We look for a mean nearest-neighbour distance of 2.4679 Å, within 0.0300 Å, among 8 crystals of space group C2/m. Each candidate gets its own PBEsol calculation in Quantum ESPRESSO. For guidance, here is the known mean atomic mass of each candidate:

| candidate | mean atomic mass (u) |
|---|---|
| TiTa2CrW2 | 138.24 |
| NaMnO2 | 27.48 |
| Zr6AlSb | 87.01 |
| Ni5Pt | 81.42 |
| Cd3Os4Si3 | 118.24 |
| CdSiO3 | 37.70 |
| Si3C | 24.07 |
| Co2NiPt | 92.91 |

Among crystals of space group C2/m, those with a higher mean atomic mass mostly have a larger mean nearest-neighbour distance. We use this trend to choose the next candidate.

CdSiO3 is calculated first and gives 1.8517 Å.

This is too low. The next candidate should have a higher mean atomic mass. Cd3Os4Si3, at 118.24 u, gives 2.5145 Å.

Above target. We move to a lower mean atomic mass and calculate Zr6AlSb, at 87.01 u. This gives 2.9994 Å.

The result for Zr6AlSb moved away from the target, against the rule of thumb. So the mean atomic mass is not all that counts. The search continues. Since the result is too high, the next choice is Ni5Pt, with a lower mean atomic mass of 81.42 u. The calculation gives 2.4535 Å.

Its result meets the target of 2.4679 Å. This crystal is the answer.